Among 11 crystals of space group I4/mcm, the one with an elastic constant C44 of 45.68 GPa, within 3.00 GPa, is sought. The elastic constant C44 is calculated with PBEsol in the unnamed code for one candidate at a time. Values of volume per atom from earlier calculations are given for each candidate in the following table.

| candidate | volume per atom (Å³) |
|---|---|
| RbInS2 | 26.6 |
| In2Co | 18.3 |
| CoPb2 | 20.1 |
| CuIr2 | 13.4 |
| Th2Cu | 24.4 |
| Ti5AlSb2 | 17.4 |
| KInS2 | 24.8 |
| RuGe2 | 15.3 |
| InTlTe2 | 31.5 |
| Ba3SnO5 | 17.9 |
| CsInS2 | 29.2 |

For crystals of space group I4/mcm, it is known from earlier results that a larger volume per atom is mostly accompanied by a lower elastic constant C44. This trend is used to select the next candidate. As the first candidate, Th2Cu is calculated, and its elastic constant C44 comes out as 38.30 GPa. This result is below the target, so a crystal with a smaller volume per atom is taken next: CoPb2, whose volume per atom is 20.1 Å³. It gives 24.59 GPa. The result for CoPb2 moved away from the target, contrary to the rule of thumb, which shows that the volume per atom is not the only factor. The search is continued. A smaller volume per atom is sought in the next candidate because the last result lies below the target. This leads to RuGe2, with 15.3 Å³, which gives 79.79 GPa. A linear estimate from the last two results places the target near a volume per atom of 18.3 Å³. The closest remaining candidate is In2Co, at 18.3 Å³, which yields 44.12 GPa. The search ends here, since this crystal reaches the target of 45.68 GPa within the tolerance after four runs.